We look for the biaxial strain in the (0001) plane that brings the volume per atom of TiSn3Se4S4 (P3m1) to 23.35 Å³, to within 0.04 Å³, calculating with PBE+D3(BJ) in VASP. Only the settings -1.5, -0.75, 0, +0.75 and +1.5 % were available for the calculations.

The first run, at -0.75 %, gives 22.95 Å³.

The value so far is too low. Since stretching a crystal usually gives it more volume, the next setting should lie on the side that corrects this, so we try 0 %, which gives 23.17 Å³.

The straight line through the last two points meets the target at roughly +0.61 %. At +0.75 %, the closest available setting, the result is 23.37 Å³.

With this result inside the tolerance, we can stop the search.